### SiC (zinc blende): dependence of the shear modulus on share of C replaced by Ge

The aim is to find the share of C replaced by Ge at which the shear modulus of SiC (zinc blende) equals 104 GPa to within 6 GPa. Calculations were performed with PET-OMAD-S in UPET. Within this data set, the setting takes the values 0, 25, 75 and 100 % only.

A first run was made at 100 %. It gives 46 GPa. An end setting was used first and its value is too low. Only one side is left to search, and 25 % comes next, with 105 GPa. This value lies within the tolerance of the target, and the search stops here. The setting that would give exactly 104 GPa, interpolated between the runs, is about 26.3 %.